Finding the biaxial strain in the (0001) plane at which La2MgSiO6 (R-3) has the desired minimum direct gap

This search concerns La2MgSiO6 (R-3): which biaxial strain in the (0001) plane brings its minimum direct gap to 4.719 eV, within 0.030 eV? Each run is a calculation with SCAN in VASP. The structures used were those relaxed previously with HSE06, a separate method. Calculations are possible at -3.6, -2.4, -1.2 and 0 % and at no other settings.

The first run, at 0 %, gives 4.780 eV. Since the first run was made at an extreme setting and returned a value that was too high, the search can continue in one direction only. The next run used −1.2 % and gave 4.712 eV. This is within the tolerance, and the search ends here. Interpolating between the runs gives about −1.08 % for a value of exactly 4.719 eV.